### A crystal with a chosen entropy at 298 K from among crystals that contain carbon

We seek, among 10 crystals that contain carbon, a crystal with an entropy at 298 K of 41.12 J/(K·mol of atoms) to within 0.30 J/(K·mol of atoms). Each candidate is calculated in turn with PET-OMAD-S, using UPET.

The candidates are listed below together with their mean atomic mass, which is known already.

\begin{tabular}{lrr}
\hline
candidate & structure & mean atomic mass (u) \\
\hline
ZrHf2C3 & P-3m1 & 80.71 \\
HfTaCN & P4/mmm & 96.36 \\
Ca2MgC3N6 & C2/m & 18.71 \\
Si7C & Amm2 & 26.08 \\
TiTaC2 & P4/mmm & 63.21 \\
Cs2PtC2 & P-3m1 & 96.98 \\
Hf3TiC4 & Pm-3m & 78.92 \\
Hf3TaC4 & Pm-3m & 95.56 \\
SiC & Imm2 & 20.05 \\
Ti2TaC2N & P-3m1 & 52.45 \\
\hline
\end{tabular}

For crystals that contain carbon, earlier results suggest a simple guide: a higher mean atomic mass usually comes with a higher entropy at 298 K. The choice of candidates follows this rule.

The search starts with SiC, and the result is 10.60 J/(K·mol of atoms). This is too low, so a crystal with a higher mean atomic mass comes next: HfTaCN, whose mean atomic mass is 96.36 u. It gives 22.37 J/(K·mol of atoms). Since the result falls short of the target, we turn to a higher mean atomic mass and take Cs2PtC2, with 96.98 u, which gives 41.23 J/(K·mol of atoms). That agrees with 41.12 J/(K·mol of atoms) within the tolerance, so this crystal is the one we were looking for.